At which strain along [010] under uniaxial stress does the minimum direct gap of Al8In2Sb5P5 (Cm) come to 1.18 eV, within 0.01 eV? This question is addressed by mBJ calculations performed with VASP 6.6.1. The geometries used here were obtained from earlier relaxations with r2SCAN. No settings other than 0, +1.5, +3 and +4.5 % were included in the calculations.

The search begins at +1.5 %, where the value is 1.13 eV.

This falls short of the target, and a single run does not indicate the direction of change, so a second run is performed at +3 %, giving 1.18 eV. This value meets the target within the tolerance, and no further calculations are required.